# Screening films that contain fluorine for a target ionisation energy

The question is which of 10 films that contain fluorine has an ionisation energy of 6.084 eV, within 0.200 eV. The ionisation energy is calculated for one candidate at a time with LDA in GPAW 26.7.0. The crystal structures had been relaxed beforehand with PBEsol, a different method from the one used here.

From earlier calculations, band gap is available for every candidate and is given in the table below.

\begin{tabular}{lrrr}
\hline
candidate & crystal structure & film & band gap (eV) \\
\hline
MgF2(100) & rutile & 11.6 Å & 6.32 \\
KF(001) & rock salt & 5.3 Å & 5.34 \\
Na4H2ClF(11-20) & – & 7 Å, F at the surface & 2.85 \\
CaLiAlF6(11-20) & P312 & 10.0 Å & 6.17 \\
K2GeF6(10-10) & P-3m1 & 19.5 Å & 5.81 \\
BaSrI2F2(010) & P2\_1/m & 9.1 Å & 4.01 \\
SnF2(101) & P4\_12\_12 & 8.6 Å & 3.37 \\
BaZnAsF(100) & P4/nmm & 8.4 Å & 0.93 \\
LiSbBr2F2(100) & Pmn2\_1 & 3.9 Å & 2.96 \\
KSbF6(001) & Fm-3m & 13.6 Å & 5.19 \\
\hline
\end{tabular}

Among films that contain fluorine, band gap and ionisation energy mostly rise together according to earlier results. This trend was used to pick the next candidate.

For MgF2(100), taken as the first candidate, 9.828 eV is obtained. The value is too high. A candidate with a smaller band gap, SnF2(101) at 3.37 eV, was calculated next and yields 5.945 eV. The result lies within tolerance, so this is the crystal being searched for.